We look for the strain along [110] under uniaxial stress that brings the density of Sr2TiSnO6 (Fm-3m) to 5.86 g/cm³ (tolerance 0.01 g/cm³), calculating with PET-OMAD-S+D3(BJ) in UPET 0.3.1. The choice is limited to -1.2, 0, +1.2 and +2.4 %. Settings in between can't be run.

A first run at 0 % comes out at 5.90 g/cm³.

So far the result is too high. We know that stretching a crystal usually lowers its density. That points to +2.4 %, which gives 5.83 g/cm³.

Drawing a straight line through the last two results gives roughly +1.4 %. The nearest setting we can use is +1.2 %, and it gives 5.86 g/cm³.

Good enough. The search is finished.